Which of 11 crystals of space group Pmmm has a band gap of 0.93 eV, within 0.20 eV? We calculate the band gap for one candidate at a time, with GLLB-SC in GPAW. We take the structures as relaxed with r2SCAN.

The table gives the known mean atomic mass of each candidate.

```
candidate,mean atomic mass (u)
Zr3SiO8,35.81
ZrHfTi2O8,41.12
Zr3HfO8,48.35
HfTiO4,48.39
Pb8Se5S3,134.29
SnSiO4,35.13
TlPbI2Br,149.06
ZrTiO4,33.85
Y3ScIn2N6,52.11
HfTiSi2O8,34.21
Si3GeO8,23.74
```

Earlier results for crystals of space group Pmmm show that those with a higher mean atomic mass mostly have a smaller band gap. We use this to guide the choice. Candidate one is SnSiO4. The calculation gives 4.16 eV. This is too high. So we pick a crystal with a higher mean atomic mass: Pb8Se5S3, with 134.29 u. It gives 0.93 eV. That matches the target of 0.93 eV, and we stop here after two runs.